Share of Ni replaced by Co needed for a given lattice parameter b in Ni2SiGe (P2_1/m)

Goal: find the share of Ni replaced by Co at which the lattice parameter b of Ni2SiGe (P2_1/m) reaches 3.275 Å, within 0.007 Å. Calculations with PBEsol in the unnamed code. The grid of settings is fixed at 0, 6.25, 12.5 and 25 %, so every run has to use one of these.

The starting run, at 12.5 %, yields 3.339 Å.
Above target. One run does not show which way to go, so 6.25 % is tried next: 3.345 Å.
Direction reversed. Run at 25 % returns 3.275 Å.
That meets the target of 3.275 Å within tolerance. Search closed after three runs.